# Identification of a crystal with a given ionisation energy among films with (11-20) faces that contain selenium

Among 8 films with (11-20) faces that contain selenium, one with an ionisation energy of 4.734 eV, within 0.040 eV, was sought. The ionisation energy was calculated for one candidate at a time with GPAW 26.7.0 at the PBEsol level.

The candidates are listed below together with their mean nearest-neighbour distance, taken from earlier calculations.

| candidate | crystal structure | film | mean nearest-neighbour distance (Å) |
|---|---|---|---|
| Pb2TeSe(11-20) | R-3m | 8.9 Å | 2.8989 |
| CdHgSeS(11-20) | – | 8 Å, Se at the surface | 2.5257 |
| MnHgTeSe(11-20) | P3m1 | 8.8 Å | 2.5457 |
| GaCuSeS(11-20) | P3m1 | 3.9 Å | 2.2759 |
| TlAgSe2(11-20) | R3m | 4.3 Å | 2.5569 |
| Ge2SnTe2Se(11-20) | P3m1 | 6.3 Å | 2.6521 |
| Mg3Se2S(11-20) | P3m1 | 6.2 Å | 2.4549 |
| SnPb2Se3(11-20) | P-3m1 | 8.6 Å | 2.8032 |

The selection is guided by earlier results for films with (11-20) faces that contain selenium, in which a larger mean nearest-neighbour distance mostly went with a lower ionisation energy.

The search was started with GaCuSeS(11-20). Its ionisation energy was found to be 5.403 eV.

The value exceeds the target. Accordingly, CdHgSeS(11-20), whose mean nearest-neighbour distance is larger at 2.5257 Å, was calculated next and yielded 5.740 eV.

Contrary to the rule of thumb, the result for CdHgSeS(11-20) departed from the target. The mean nearest-neighbour distance alone is thus insufficient as a guide, and the search was continued. A result above the target was obtained, so Pb2TeSe(11-20) was selected, having a larger mean nearest-neighbour distance of 2.8989 Å. The calculation gave 4.761 eV.

The target of 4.734 eV is thus met within the tolerance, and the search is concluded after three runs.